### Shear modulus across crystals that contain lanthanum: finding a match to the target

Out of 11 crystals that contain lanthanum, which one has a shear modulus of 37 GPa within 1 GPa? Candidates are calculated one at a time with PBEsol in the unnamed code to answer this. For each candidate, the formation energy is known from previous calculations and is shown below.

| candidate | structure | formation energy (eV/atom) |
|---|---|---|
| La2TiInO6 | R-3 | -2.881 |
| LaLuSc2O6 | R3 | -3.571 |
| CaLa2SiO6 | R-3 | -3.237 |
| LaPd2Si3 | P6/mmm | -0.715 |
| La2MgHfO6 | R3 | -3.383 |
| La2Mg17 | R-3m | -0.066 |
| LaScFeBiO6 | R3 | -2.395 |
| LaYGe2O7 | C2 | -2.642 |
| LaAg2BiSe2O2 | P4mm | -1.338 |
| NaLaPb2O6 | P4/mmm | -1.568 |
| LaScO3 | P-6m2 | -3.251 |

In earlier results for crystals that contain lanthanum, those with a higher formation energy have mostly had a lower shear modulus, and this guides the choice here.

For the first candidate, LaLuSc2O6, the calculated shear modulus is 72 GPa. The result is too high, so a crystal whose formation energy is higher comes next. That is LaPd2Si3 (-0.715 eV/atom), which gives 38 GPa. That matches the target of 37 GPa, and the search ends after two runs.